# Ti3Co2Si3 (Cmcm): the share of Ti replaced by Mo that gives the wanted formation energy

For Ti3Co2Si3 (Cmcm), the share of Ti replaced by Mo giving a formation energy of −0.38 eV/atom (within 0.02 eV/atom) is determined by a series of PBE runs in the unnamed code. No settings other than 0, 33.3, 66.7, 83.3 and 100 % were considered in the runs.

Starting at 66.7 %, a value of −0.57 eV/atom is obtained. Too low a value is obtained, so a second run is made at 100 % to establish the direction. The result is −0.38 eV/atom. The target of −0.38 eV/atom is met within the tolerance, and the search is stopped.